Target: a product of resistivity and mean free path of 13.32 ×10⁻¹⁶ Ω m² for Ca (fcc), within 0.07 ×10⁻¹⁶ Ω m², reached by adjusting the biaxial strain in the (001) plane. Method: PBEsol, in the unnamed plane-wave code. Calculations are available only at the following settings: -4.5, -3, -1.5 and 0 %.

Starting at 0 %, the result is 12.00 ×10⁻¹⁶ Ω m². At the outer end of the range, the first run fell short of the target. This leaves one direction open, and the protocol continues with −3 %. The value obtained there is 12.21 ×10⁻¹⁶ Ω m². The last step went the right way but not far enough, so the next run is at −4.5 %, further on. It gives 13.36 ×10⁻¹⁶ Ω m². This value satisfies the tolerance, so the protocol stops at this point. For reference, interpolating between the runs gives about −4.45 % as the setting for exactly 13.32 ×10⁻¹⁶ Ω m².